**Matching a required surface energy within a set of films with (11-20) faces**

Calculations with r2SCAN+rVV10 in the unnamed code are used to find, among 8 films with (11-20) faces, one whose surface energy equals 2.7 J/m² within 0.1 J/m². One candidate is calculated at a time. Earlier calculations give the following values of mean nearest-neighbour distance for the candidates.

```
candidate          crystal structure    film  mean nearest-neighbour distance (Å)
Y2ScGaN4(11-20)                  R3m   8.2 Å                                2.139
SiC2(11-20)                     P3m1   7.3 Å                                1.662
CaSnO3(11-20)                    R-3  11.0 Å                                2.076
NaCoO2(11-20)                   R-3m   7.2 Å                                1.968
BaMg2As2(11-20)                P-3m1  11.2 Å                                2.766
RbPb2AsBr2(11-20)              P-6m2   6.4 Å                                3.028
Al3Ni2(11-20)                  P-3m1   4.0 Å                                2.399
Al2PN(11-20)                    P3m1   5.2 Å                                1.958
```

The search draws on a tendency seen in earlier results for films with (11-20) faces, where those with a larger mean nearest-neighbour distance mostly have a lower surface energy. The first candidate is NaCoO2(11-20), with a surface energy of 2.3 J/m². This result is too low. A crystal with a smaller mean nearest-neighbour distance is therefore next. This is SiC2(11-20), with a mean nearest-neighbour distance of 1.662 Å. It gives 2.7 J/m². This value lies within the tolerance, which identifies the crystal sought. The search stops after two runs.